## Crystals that contain zirconium: selection of a candidate by band gap

Which of 12 crystals that contain zirconium has a band gap of 5.519 eV, to within 0.200 eV? To answer this, candidates are calculated one after another with HSE06@PBE in GPAW. The crystal structures used in these calculations had previously been relaxed with PBEsol. As a basis for the selection, the table lists the previously known mean atomic mass of each candidate.

```
candidate,structure,mean atomic mass (u)
ZrSi2O6,C2,27.0
Ca4ZrHf3S12,Pm,58.6
PbZrO3,I4/mcm,69.3
ZrHfW2N4O4,Cm,63.1
ZrHfW2N4O4,P1,63.1
ZrHfC2O8,I-4m2,35.1
Zr2GeO6,C222,39.0
ZrGeO4,Pmn2_1,38.0
ZrP2S6,Fdd2,38.4
ZrSnO3,R3m,51.6
Ba3ZrHf2O9,P4/mmm,66.9
SrZrO3,I4/mcm,45.4
```

Earlier results for crystals that contain zirconium show that those with a higher mean atomic mass mostly have a smaller band gap. This guides the choice of candidates. The first candidate is ZrHfC2O8, with a calculated band gap of 6.486 eV. As the result exceeds the target, the next candidate should have a higher mean atomic mass. Zr2GeO6, at 39.0 u, is chosen and yields 6.249 eV. A straight line through the last two results puts the target at a mean atomic mass of about 51.0 u. Of the remaining candidates, ZrSnO3 comes closest, at 51.6 u, and gives 3.696 eV. Drawing a straight line through the two most recent results, one expects the target at a mean atomic mass of roughly 42.6 u. Among those left, SrZrO3 (45.4 u) is nearest, and its result is 5.618 eV. The search among the crystals is therefore complete, with this crystal meeting the target of 5.519 eV.